**Search among crystals that contain caesium for a crystal with a specified minimum direct gap**

Among 16 crystals that contain caesium, the aim was to find one with a minimum direct gap of 3.632 eV within 0.300 eV. The minimum direct gap was calculated for one candidate at a time with HSE06@PBE in GPAW. Before the properties were calculated, each structure had been relaxed at the LDA level.

Known values of the mean atomic mass for all candidates were as follows.

```
candidate   structure  mean atomic mass (u)
Cs2ZnPbBr6       Pmm2                 101.8
Cs2Cd3SN2      P6/mmm                  82.9
Cs2ZrF6         P-3m1                  52.3
Cs5SeCl3        P-62m                  94.4
Cs2HfF6         P-3m1                  62.0
CsTlCl3         Fm-3m                  88.7
Cs2Zn3SN2      P6/mmm                  65.3
Cs2RbTaO8       I-42m                  55.0
Cs2SnPbI6      Pmc2_1                 135.3
Cs2Te        P6_3/mmc                 131.1
CsGaF4          I-4m2                  46.4
Cs2ZnS2          Ibam                  79.1
Cs2MgPbBr6       Pmm2                  97.7
Cs4WSO6            P3                  70.3
CsPb2I5        I4/mcm                 147.7
CsICl2           R-3m                  82.7
```

Among crystals that contain caesium, earlier results showed that the minimum direct gap was mostly smaller where the mean atomic mass was higher, and candidates were chosen accordingly. For Cs5SeCl3, the first crystal calculated, the result was 1.860 eV. The result was too low, so a crystal with a lower mean atomic mass was chosen next: Cs2ZnS2, with a mean atomic mass of 79.1 u. It gave 4.182 eV. From the last two results, a straight line indicated a mean atomic mass of about 82.7 u. Of the crystals not yet calculated, CsICl2 (82.7 u) was closest and gave 3.584 eV. This value agreed with the target of 3.632 eV within the tolerance, and the crystal was taken as the one sought.